The question is at which share of S replaced by Se the volume per atom of CdPbS2 (P4/mmm) reaches 24.530 Å³, within 0.100 Å³. I answered it with LDA calculations in the unnamed plane-wave code. The settings available to me are 0, 25, 50, 75 and 100 %, and nothing in between.

At 25 %, the first result is 22.654 Å³. This is too low. I needed a second point to see the direction. At 50 % I get 23.326 Å³. A straight line through the last two runs reaches the target at about 95 %. The nearest available setting is 100 %, which gives 24.593 Å³. This is close enough to 24.530 Å³. The search ends after three runs.